The strain along [001] under uniaxial stress giving a mean nearest-neighbour distance of 1.7875 Å ± 0.0006 Å for Si3Ge2SnN8 (Pm) is sought. Runs are made with PET-OMat-S in UPET. No settings other than -2, -1, 0, +1 and +2 % can be run.

Starting at -2 %, a value of 1.7802 Å is found. Because stretching a crystal usually moves its atoms apart, and the value obtained so far is too low, the search was moved to -1 %. This run gave 1.7828 Å. A straight line through the last two runs reaches the target at about +0.8 %. The nearest available setting, +1 %, gives 1.7887 Å. The results at -1 % and +1 % bracket the target. 0 %, between them, gives 1.7858 Å. The results for the neighbouring settings 0 % and +1 % enclose the target of 1.7875 Å, but neither lies within the tolerance, so no suitable setting was found. The nearer of the two is +1 %, which gave 1.7887 Å. Interpolating linearly, the target is reached at about +0.6 %.